## Matching a required degree of spin polarisation near the Fermi level among crystals of four elements

A degree of spin polarisation near the Fermi level of 79.82 %, within 4.00 %, is the target for a search among 15 crystals of four elements. The calculations use PBE in VASP 6.6.1, one candidate after another.

The table lists the known mean atomic mass of every candidate.

<table>
<tr><th>candidate</th><th>structure</th><th>mean atomic mass (u)</th></tr>
<tr><td>La2AlFeO6</td><td>P4/mmm</td><td>45.7</td></tr>
<tr><td>Zn2FeRu3Pb2</td><td>I4mm</td><td>113.0</td></tr>
<tr><td>ZnCdNi2O4</td><td>Cm</td><td>44.9</td></tr>
<tr><td>AlInFe2Cu2</td><td>P-6m2</td><td>63.4</td></tr>
<tr><td>TiMn2MoO6</td><td>R3</td><td>35.0</td></tr>
<tr><td>RbYCr2O6</td><td>P4/mmm</td><td>37.4</td></tr>
<tr><td>InTlCo2Cu2</td><td>P-6m2</td><td>94.0</td></tr>
<tr><td>Ba2HfMnO6</td><td>P4/mmm</td><td>60.4</td></tr>
<tr><td>Lu2ScTiO6</td><td>I4/m</td><td>53.9</td></tr>
<tr><td>La2ScTiO6</td><td>I4/m</td><td>46.7</td></tr>
<tr><td>TiNbPb2O6</td><td>P4/mmm</td><td>65.1</td></tr>
<tr><td>Ba2TiMnO6</td><td>P4/mmm</td><td>47.3</td></tr>
<tr><td>Ti3Co3SiGe2</td><td>P-62m</td><td>54.9</td></tr>
<tr><td>ZnCdCu2O4</td><td>Cm</td><td>46.1</td></tr>
<tr><td>Mn6GaAuC2</td><td>P4/mmm</td><td>62.0</td></tr>
</table>

The search is guided by a trend seen in earlier results for crystals of four elements: where the mean atomic mass is higher, the degree of spin polarisation near the Fermi level is mostly lower.

The calculation for La2AlFeO6 comes first and yields 55.96 %.

Since the value lies below the target, TiMn2MoO6 is chosen next for its lower mean atomic mass of 35.0 u. It yields 100.00 %.

The last two results, joined by a straight line, call for a mean atomic mass near 39.9 u. Among those left, RbYCr2O6 (37.4 u) is closest. It gives 100.00 %.

To lower the result, a crystal with a higher mean atomic mass is taken: ZnCdNi2O4 (44.9 u). Its result is 82.75 %.

The result lies within the tolerance, so this crystal is the one sought. The search took four runs.